Which of the crystals that contain titanium meets the density requirement

We look for a crystal with a density of 5.849 g/cm³, within 0.400 g/cm³, among 9 crystals that contain titanium. Candidates are calculated one at a time with LDA, using GPAW. The following table gives the mean atomic mass of every candidate. These values are known beforehand.

| candidate | structure | mean atomic mass (u) |
|---|---|---|
| HfTiO4 | Pc | 48 |
| LiTiS2 | P-3m1 | 30 |
| TiMoSi4 | F222 | 43 |
| TiNbCo4 | F-43m | 63 |
| TiCoNiIr | Pmmm | 89 |
| TiAu | P4/nmm | 122 |
| Ti3NbAl2C2 | P-3m1 | 39 |
| TiClF | P6_3/mmc | 34 |
| TiCoBi | half-Heusler | 105 |

The selection is guided by a trend seen in earlier results for crystals that contain titanium: a higher mean atomic mass mostly comes with a higher density. We start with HfTiO4, which gives 7.690 g/cm³. Since the value is too high, the next choice is TiClF, with a lower mean atomic mass of 34 u. The result is 3.102 g/cm³. A straight line through the last two results puts the target at a mean atomic mass of about 42 u. Of the candidates left, TiMoSi4 comes nearest, at 43 u, and it gives 5.332 g/cm³. After three runs, the search ends without a match. The results so far, together with the rule that guided the search, place the wanted crystal at a mean atomic mass between 43 u and 48 u. None of the remaining candidates falls in that range. The closest result was that of TiMoSi4, at 5.332 g/cm³.